**A target maximum zone-centre phonon frequency without LO shift among crystals of space group P-4m2 that contain tungsten**

Task: among 10 crystals of space group P-4m2 that contain tungsten, find one whose maximum zone-centre phonon frequency without LO shift is 298.1 cm⁻¹, within 20.0 cm⁻¹. The maximum zone-centre phonon frequency without LO shift comes from PET-OMat-S calculations in UPET, done one at a time. The table below gives the bulk modulus of every candidate, taken from earlier calculations.

| candidate | bulk modulus (GPa) |
|---|---|
| TiV3W8 | 211.03 |
| Hf3WO8 | 187.12 |
| Co4Ni3W | 207.02 |
| TiAl3Co3W | 154.54 |
| WSnS4 | 54.99 |
| TaW7 | 273.34 |
| Pt2WMo5 | 252.32 |
| AlPtW6 | 260.34 |
| RuW7 | 278.23 |
| Li12WMoN8 | 82.01 |

The search relies on a trend seen in earlier results for crystals of space group P-4m2 that contain tungsten. Those with a higher bulk modulus mostly have a lower maximum zone-centre phonon frequency without LO shift. The first candidate is Pt2WMo5. Its maximum zone-centre phonon frequency without LO shift comes out as 252.2 cm⁻¹. The value lies below the target, so the next candidate needs a lower bulk modulus. TiV3W8, with 211.03 GPa, gives 303.9 cm⁻¹. That settles it: this is the crystal that was looked for.